## Adjusting the thickness of a film with (111) faces to set the mean nearest-neighbour distance of Li2O (antifluorite)

Using MACE-MPA-0 in MACE, we look for the thickness of a film with (111) faces that gives Li2O (antifluorite) a mean nearest-neighbour distance of 1.9893 Å, within 0.0006 Å. Only a discrete set of settings can be examined here, namely 7.9, 10.6, 13.2 and 15.9 Å.

The search starts at 15.9 Å, where the calculation gives 2.0011 Å. The first run used a setting at one end of the available range, and its value came out too high. Only the settings on one side of it therefore remain, and the next is 13.2 Å, which gives 1.9981 Å. The direction was right but the distance too small. The next run, at 7.9 Å, gives 1.9897 Å. This lies within the tolerance of the target, so the search ends after three runs.